### Change in volume per atom of bismuth-doped crystals: screening for a target value

Task: among 13 bismuth-doped crystals, find one with a change in volume per atom of 1.8 % ± 0.1 %. Candidates are calculated one by one with PBEsol in the unnamed code. The distance to the site's neighbours of each candidate, taken from earlier calculations, is listed below.

```json
[
  {"candidate": "In", "crystal structure": "I4/mmm", "defect": "Bi-doped, cell of 32 atoms", "mean distance to neighbours (Å)": 3.36},
  {"candidate": "W", "crystal structure": "bcc", "defect": "Bi-doped, cell of 32 atoms", "mean distance to neighbours (Å)": 2.82},
  {"candidate": "Zr4HfN4", "crystal structure": "I4/m", "defect": "Bi-doped, cell of 36 atoms", "mean distance to neighbours (Å)": 2.46},
  {"candidate": "Pt", "crystal structure": "fcc", "defect": "Bi-doped, cell of 27 atoms", "mean distance to neighbours (Å)": 2.81},
  {"candidate": "FeNi3", "crystal structure": "Cu3Au type", "defect": "Bi-doped, cell of 32 atoms", "mean distance to neighbours (Å)": 2.62},
  {"candidate": "UOs2Si2", "crystal structure": "I4/mmm", "defect": "Bi-doped, cell of 40 atoms", "mean distance to neighbours (Å)": 2.63},
  {"candidate": "VSiC2", "crystal structure": "P3m1", "defect": "Bi-doped, cell of 48 atoms", "mean distance to neighbours (Å)": 2.31},
  {"candidate": "Cu", "crystal structure": "fcc", "defect": "Bi-doped, cell of 27 atoms", "mean distance to neighbours (Å)": 2.65},
  {"candidate": "Ni3Si", "crystal structure": "Cu3Au type", "defect": "Bi-doped, cell of 32 atoms", "mean distance to neighbours (Å)": 2.58},
  {"candidate": "Nb2C", "crystal structure": "CdI2 type", "defect": "Bi-doped, cell of 27 atoms", "mean distance to neighbours (Å)": 2.54},
  {"candidate": "Si5Ge6Pb", "crystal structure": "P3m1", "defect": "Bi-doped, cell of 36 atoms", "mean distance to neighbours (Å)": 2.86},
  {"candidate": "Mg2Si", "crystal structure": "antifluorite", "defect": "Bi-doped, cell of 48 atoms", "mean distance to neighbours (Å)": 2.94},
  {"candidate": "WSi2", "crystal structure": "I4/mmm", "defect": "Bi-doped, cell of 48 atoms", "mean distance to neighbours (Å)": 2.74}
]
```

In earlier results for bismuth-doped crystals, the change in volume per atom is mostly smaller where the distance to the site's neighbours is larger. This was taken as a guide for the search among bismuth-doped crystals.

For Bi-doped In, taken first, the change in volume per atom is found to be 0.8 %. To raise the value, Bi-doped Mg2Si is calculated (distance to the site's neighbours 2.94 Å, smaller): 1.5 %. A straight line through the last two results puts the target at a distance to the site's neighbours of about 2.76 Å. Of those left, Bi-doped WSi2 comes nearest (2.74 Å) and gives 2.1 %. To bring the value down, Bi-doped Pt is calculated (distance to the site's neighbours 2.81 Å, larger): 2.0 %. The target corresponds, by a straight line through the two latest results, to a distance to the site's neighbours of about 2.95 Å. Bi-doped Si5Ge6Pb is closest at 2.86 Å. It gives 1.8 %. This matches the target within the tolerance, and the search ends with this crystal.